## Strain along [010] under uniaxial stress and the transverse strain of FePd2Pt (Pmmm): locating a target value

Exercise: at which strain along [010] under uniaxial stress does the transverse strain of FePd2Pt (Pmmm) reach -0.3 %, within 0.1 %? We answer this with calculations using EAM in LAMMPS. The allowed settings are -1.6, -0.8, +0.8 and +1.6 %. We cannot run a calculation at any other setting.

First, a run at -0.8 %. This gives 0.4 %. We have a value that is too high. It is known that a crystal that is stretched in one direction usually shrinks across it. This points to +1.6 % as the next setting. That run gives -0.7 %.

Draw a straight line through the last two results. It meets the target near +0.73 %. We run at +0.8 %, the closest setting. The result is -0.3 %. This is within the tolerance, so the search ends.